### Search among crystals that contain barium for a set maximum zone-centre phonon frequency without LO shift

Which of 10 crystals that contain barium has a maximum zone-centre phonon frequency without LO shift of 600 cm⁻¹, within 20 cm⁻¹? We calculate the maximum zone-centre phonon frequency without LO shift one candidate at a time with PET-OMat-S in UPET. The following table gives the known mean atomic mass for all candidates.

| candidate | structure | mean atomic mass (u) |
|---|---|---|
| BaEuNi4P4 | C2/m | 64.80 |
| Ba2NaLiSb2 | P-62m | 91.35 |
| BaLa3P3S | P-6m2 | 84.88 |
| BaSrPCl | P4/mmm | 72.84 |
| Ba2TaInO6 | Fm-3m | 66.64 |
| BaSnS3 | R3m | 70.44 |
| Ba2NbFeO6 | Pmm2 | 51.94 |
| BaCd3O4 | Cmmm | 67.32 |
| BaIn2Si2 | P4mm | 84.63 |
| BaCaLi2Sb2 | P-3m1 | 72.47 |

The choice is guided by earlier results for crystals that contain barium: where the mean atomic mass is higher, the maximum zone-centre phonon frequency without LO shift is mostly lower.

The first result, for BaSnS3, is 249 cm⁻¹.

Since the value is below the target, we turn to Ba2NbFeO6, with a lower mean atomic mass of 51.94 u. It returns 662 cm⁻¹.

Since the value is above the target, we turn to BaEuNi4P4, with a higher mean atomic mass of 64.80 u. It returns 340 cm⁻¹.

The search ends without a match. From the results so far and the rule that guided the search, the wanted crystal should have a mean atomic mass between 51.94 u and 64.80 u, but none of the untried candidates lies in that range. The closest result was that of Ba2NbFeO6, at 662 cm⁻¹.